Search for the pressure that gives SrAg2Si2 (I4/mmm) a target volume per atom

At which pressure does SrAg2Si2 (I4/mmm) have a volume per atom of 19.80 Å³? A deviation of up to 0.05 Å³ is accepted. The search uses MACE-MPA-0 calculations run in MACE. Calculations can be performed at 0, 1, 2, 3 and 4 GPa and at no other setting.

Run 1: 0 GPa. Result: 20.85 Å³.

Status: the value is too high. Known relation: pressure lowers the volume per atom. Next setting: 1 GPa. Result: 20.55 Å³.

The result moved toward the target but did not reach it. So the search continues to 2 GPa. It gives 20.27 Å³.

The last two results define a straight line. It meets the target near 3.7 GPa. The next run is at 4 GPa, the nearest available setting, and gives 19.78 Å³.

This matches the target of 19.80 Å³ closely enough. The search ends.

The table below lists all runs described above, in the order in which they were made.

```
pressure (GPa),volume per atom (Å³)
0,20.85
1,20.55
2,20.27
4,19.78
```